## Finding the pressure that gives Ga3InO6 (Cm) its wanted lattice parameter c

We ask at which pressure the lattice parameter c of Ga3InO6 (Cm) reaches 6.537 Å, within 0.003 Å, and answer this with calculations using MACE-MPA-0 in MACE. Runs are available at 0, 3, 4.5 and 6 GPa and at no other settings.

At 0 GPa, the first calculation yields 6.905 Å.

The value so far is too high. Since pressure usually shortens the lattice parameters, the search moves to 4.5 GPa, which gives 6.537 Å.

With this result inside the tolerance, the search concludes.